**Biaxial strain in the (001) plane as a control on the mean nearest-neighbour distance of ZrHfGe2O8 (I-4)**

The study seeks the biaxial strain in the (001) plane at which ZrHfGe2O8 (I-4) has a mean nearest-neighbour distance of 1.8517 Å, within 0.0020 Å. We run SevenNet-l3i5+D3(BJ) in SevenNet 0.13.0 to find it. Runs are available at 0, +1, +2 and +3 % and at no other setting.

The first run, at +1 %, gives 1.8555 Å. The value so far is too high. Since stretching a crystal usually moves its atoms apart, the search moves to 0 %, which gives 1.8462 Å. The search ends without a suitable setting. The target of 1.8517 Å lies between the results for 0 % and +1 %, which are neighbours, but neither falls within the tolerance. The closest is +1 %, with 1.8555 Å, and a straight line between the two results reaches the target at about +0.6 %.